The following question is considered: which of 14 crystals that contain magnesium has a shear modulus of 15 GPa, within 2 GPa? The shear modulus is obtained with MACE-MPA-0 in MACE 0.3.16, one candidate after another.

The volume per atom of each candidate is known from earlier calculations and is listed in the table below.

| candidate | structure | volume per atom (Å³) |
|---|---|---|
| MgAu2 | I4/mmm | 18.245 |
| MgCdO2 | Pmmn | 11.692 |
| Mg2PCl | P-6m2 | 22.822 |
| Mg2SeS | P-4m2 | 25.230 |
| Mg3ZnCd4O8 | P1 | 14.434 |
| Mg3PbTe2Se2 | Cm | 32.665 |
| MgCdS2 | P-3m1 | 19.501 |
| MgAlIn3CdO8 | R3m | 12.932 |
| Mg2InTlH6 | P4/mmm | 12.653 |
| Mg3Zn2CuO6 | P3m1 | 12.172 |
| CaMg4Ta | P-6m2 | 24.016 |
| Mg6CdO7 | R-3m | 10.193 |
| BaLi2MgAsPO8 | P3 | 12.030 |
| Mg2Zn2TeSe3 | R3m | 27.150 |

Earlier results for crystals that contain magnesium show that those with a larger volume per atom mostly have a lower shear modulus. This is used to guide the choice of candidates.

For the first candidate, MgCdS2, the calculation gives 22 GPa. This result is too high, so a crystal with a larger volume per atom is taken next: Mg2PCl, with a volume per atom of 22.822 Å³. It gives 15 GPa. This crystal is therefore the one that was sought, and the search ends.